The question is which of 11 crystals of space group I-42m that contain sulfur has a minimum direct gap of 1.256 eV, within 0.090 eV. I calculate the minimum direct gap with HSE06@PBE in GPAW 26.7.0, one candidate at a time. For the structures, I rely on relaxations done with r2SCAN before the present calculations. The table below lists the mean atomic mass of each candidate, which is already known.

| candidate | mean atomic mass (u) |
|---|---|
| Zn4TeSe2S | 72.4 |
| ZrHf2SnS8 | 68.6 |
| Na2SrSiS4 | 36.2 |
| BaLi2GeS4 | 44.0 |
| ZnAg2SnS4 | 66.0 |
| Na2SrPbS4 | 58.6 |
| Na2SrSnS4 | 47.6 |
| Na2SrGeS4 | 41.8 |
| Li2GePbS4 | 52.7 |
| ZnAg2GeS4 | 60.2 |
| ZnAu2SiS4 | 77.0 |

Earlier results for crystals of space group I-42m that contain sulfur show that those with a higher mean atomic mass mostly have a smaller minimum direct gap, and I use that to guide the choice.

First comes Li2GePbS4. Its minimum direct gap is 3.083 eV. The value is too high. Next is ZnAu2SiS4, with a higher mean atomic mass of 77.0 u, and it gives 1.289 eV. This lies within the tolerance, so the search ends with this crystal after two runs.